**Mean nearest-neighbour distance of Hf4Ti2C3N3 (Pm) as a function of shear strain between [001] and [010]**

The aim is to find the shear strain between [001] and [010] at which Hf4Ti2C3N3 (Pm) has a mean nearest-neighbour distance of 2.2030 Å, within 0.0020 Å. Method: PBE in Quantum ESPRESSO. Calculations can be done at 0, +2.25, +4.5 and +6.75 % and at no other setting.

Starting at 0 % gives 2.2125 Å. Starting at the extreme setting left a value that is too high. Every remaining setting lies on one side. The next run uses +2.25 % and gives 2.2041 Å. This is within the tolerance of the target, so the search ends.